Search over biaxial strain in the (10-10) plane for a target band gap of CdTe (wurtzite)

For CdTe (wurtzite), the question is which biaxial strain in the (10-10) plane gives a band gap of 0.700 eV within 0.010 eV. Each run is a PBE calculation in ABINIT. All crystal structures are those relaxed with PBEsol before the present runs. Calculations are available only at 0, +1, +2 and +3 %.

The first run, at 0 %, gives 0.796 eV.

A value above the target at the end of the range leaves only one direction open. The run with +2 % comes next and gives 0.612 eV.

By linear estimate from the last two runs, the target lies near +1.0 %. The run at +1 %, the closest setting available, gives 0.704 eV.

With this run the target of 0.700 eV is reached within the tolerance, after three runs in all.

The table below gives every run in the order it was made.

```
strain (%)  band gap (eV)
0                   0.796
2                   0.612
1                   0.704
```